At which strain along [001] under uniaxial stress does the density of Ta3NbRu4 (I4/mmm) reach 13.35 g/cm³, within 0.01 g/cm³? We answer this with PBE calculations in VASP 6.6.1. The settings you can choose from are 0, +1.2, +2.4 and +3.6 %, and nothing in between can be run.

Our first run is at 0 %. The result is 13.45 g/cm³. We move to +2.4 %, since the value so far is too high and stretching a crystal usually lowers its density. This run gives 13.35 g/cm³. The result is within the tolerance, and the search is finished after two runs.